The target is a lattice parameter c of 12.855 Å for W3MoSe4S4 (Pm), with a tolerance of 0.030 Å, and the setting to be varied is the share of Se replaced by Te. The calculations are done with rev-vdW-DF2 in VASP 6.6.1. Only the settings 0, 25, 50, 75 and 100 % are available for the runs.

Starting at 25 %, the calculation returns 12.922 Å.

The result so far is too high, but with only one point the direction of change is not yet known. A second run at 0 % gives 12.761 Å.

The search ends without a setting that meets the target of 12.855 Å. It lies between the results of 0 % and 25 %, two neighbouring settings, and neither is close enough. The nearer one is 25 %, which gives 12.922 Å. Joining the two results by a straight line, one would expect to reach the target at about 15 %.